We seek, among 9 crystals of space group P6_3/mmc that contain nitrogen, a crystal whose density equals 9.16 g/cm³ to within 0.30 g/cm³, calculating the density of each candidate in turn with VASP using optB88-vdW. For all candidates the mean atomic mass is available in advance, as the following table shows.

```
candidate,mean atomic mass (u)
LaN,76
YN,51
MoN,55
WN,99
TaMoN2,76
CrMoN2,44
NbMoN2,54
WMoN2,77
BN,12
```

Earlier results for crystals of space group P6_3/mmc that contain nitrogen point to a common trend: where the mean atomic mass is higher, the density is mostly higher as well. This relation guided the choice of candidates.

The first candidate is TaMoN2, whose density comes out as 12.03 g/cm³. As the result exceeds the target, the search turns to a crystal with a lower mean atomic mass, namely MoN (55 u), and obtains 8.99 g/cm³. This crystal is therefore the one that was sought, and the search ended there.